Selection among crystals that contain oxygen by density

Target: density = 4.31 g/cm³ ± 0.10 g/cm³. Candidates: 12 crystals that contain oxygen. Method: rigid-ion Morse in LAMMPS, one candidate per run.

For every candidate the mean atomic mass is available in advance:

```
candidate   structure  mean atomic mass (u)
LiAlSn2O6        Pmm2                    37
MgZnO2           Fmm2                    30
Zr3SnO8          C2/m                    43
Gd2Sn2O7        Fd-3m                    60
Zr4GeO10         Immm                    40
CaCr4CoO8       F-43m                    31
Ba2SrZr3O9     P4/mmm                    52
MgZnO2         Pna2_1                    30
Zr2SiGeO8         I-4                    34
BaSrZrSnO6       Pmmm                    53
SnO2         P4_2/mnm                    50
Sc2O3           P-3m1                    28
```

In earlier results for crystals that contain oxygen, the density mostly rises with the mean atomic mass: a higher mean atomic mass goes with a higher density. The candidates are chosen accordingly.

The first run, on Zr3SnO8, yields 5.72 g/cm³. Too high. Next: MgZnO2 (Fmm2), with a lower mean atomic mass (30 u). Result: 4.25 g/cm³. The tolerance is met, and this crystal is the one looked for. The search took two runs.